# Screening the maximum atomic spin moment of crystals that contain palladium

To find a crystal with a maximum atomic spin moment of 3.79 μB within 0.10 μB among 15 crystals that contain palladium, candidates are calculated one after another with WC in FLEUR MaX-R8.1. The crystal structures had been relaxed beforehand with PBEsol. The following table collects the density of states near the Fermi level of each candidate from earlier calculations.

| candidate | DOS within 0.2 eV of the Fermi level (states/eV per atom) |
|---|---|
| CoNi2Pd3 (Amm2) | 1.5 |
| MnFePdPt (Pmm2) | 0.9 |
| Ni7Pd (C2/m) | 1.6 |
| Ni3Pd (C2/m) | 1.6 |
| Fe2Pd (I4/mmm) | 0.8 |
| MnPd (CsCl type) | 0.6 |
| Fe2PdPt (C2/m) | 0.8 |
| CoPdB (Fmmm) | 0.9 |
| Ni3Pd (Imm2) | 1.9 |
| CoPd (CsCl type) | 1.6 |
| Co4PdPt2Ir (P2/m) | 1.1 |
| CoNi2Pd (R3m) | 1.3 |
| Fe2CoPd3 (Amm2) | 1.0 |
| MnFeCoPd (P4mm) | 0.8 |
| FeNiPdPt (P4/mmm) | 0.9 |

Earlier results for crystals that contain palladium show that those with a higher density of states near the Fermi level mostly have a smaller maximum atomic spin moment, and this guides the choice of candidates.

First, MnFeCoPd is calculated, giving a maximum atomic spin moment of 3.43 μB.

The next candidate, MnPd, has a lower density of states near the Fermi level of 0.6 states/eV per atom, chosen because the last result was too low. Its result is 3.85 μB.

This is the crystal that matches 3.79 μB, found after two runs.